This section identifies which of 13 crystals that contain phosphorus reaches a Young's modulus of 81 GPa to within 7 GPa. Each candidate is calculated in turn with PET-OMat-S in UPET 0.3.1. For each candidate, the formation energy from earlier calculations is given below.

<table>
<tr><th>candidate</th><th>formation energy (eV/atom)</th></tr>
<tr><td>Al2Ga3InAs5P (Cm)</td><td>−0.37</td></tr>
<tr><td>Na4Cr4As3P (Pmm2)</td><td>−0.27</td></tr>
<tr><td>Ga2InBi2P (P3m1)</td><td>0.03</td></tr>
<tr><td>Mo2AsP (Pmc2_1)</td><td>−0.39</td></tr>
<tr><td>SrMg2AsP (P3m1)</td><td>−0.96</td></tr>
<tr><td>TaNb3AsP3 (Cm)</td><td>−0.88</td></tr>
<tr><td>In4Sb2AsP (P-42m)</td><td>−0.14</td></tr>
<tr><td>AlGa3SbAsP2 (Aem2)</td><td>−0.34</td></tr>
<tr><td>Li2InPTe (P4/mmm)</td><td>−0.49</td></tr>
<tr><td>Li2P2C (I4/mmm)</td><td>−0.06</td></tr>
<tr><td>Ti3Mn3InP (Amm2)</td><td>−0.26</td></tr>
<tr><td>GaInAsP (Pmn2_1)</td><td>−0.29</td></tr>
<tr><td>In2CdSnAsP3 (Cm)</td><td>−0.17</td></tr>
</table>

For crystals that contain phosphorus, earlier results indicate that the Young's modulus is mostly lower where the formation energy is higher. This trend guides the search. The first candidate is Mo2AsP, with a calculated Young's modulus of 213 GPa. Since the result exceeds the target, the next candidate has a higher formation energy. This is Ga2InBi2P (0.03 eV/atom), which gives 40 GPa. Drawing a straight line through the last two points gives a formation energy of about −0.07 eV/atom for the target. Li2P2C, with −0.06 eV/atom, is the nearest of those left and gives 15 GPa. With Li2P2C, the result departs further from the target, contrary to expectation. Factors other than the formation energy therefore matter, and we continue. To raise the result, we select AlGa3SbAsP2, with a lower formation energy of −0.34 eV/atom. Its value is 97 GPa. A straight line through the two most recent results meets the target at a formation energy near −0.29 eV/atom. The nearest remaining candidate, GaInAsP with −0.29 eV/atom, gives 84 GPa. This crystal meets the target, and no further candidates are examined.